We want the biaxial strain in the (001) plane at which the density of NiO (rock salt) reaches 6.68 g/cm³, within 0.01 g/cm³, and we find it with r2SCAN calculations in VASP 6.6.1. The settings we can actually compute are -0.8, 0, +0.8 and +1.6 %, and that is the full list.

Running first at 0 %, we get 6.75 g/cm³.

Right now we are too high. Here the physics helps: stretching a crystal usually lowers its density. That points us to +1.6 %, which gives 6.61 g/cm³.

A straight line through the last two runs hits the target at about +0.80 %. The nearest setting we can use is +0.8 %, and it gives 6.68 g/cm³.

We are within the tolerance now, so we can stop. In total it takes three runs.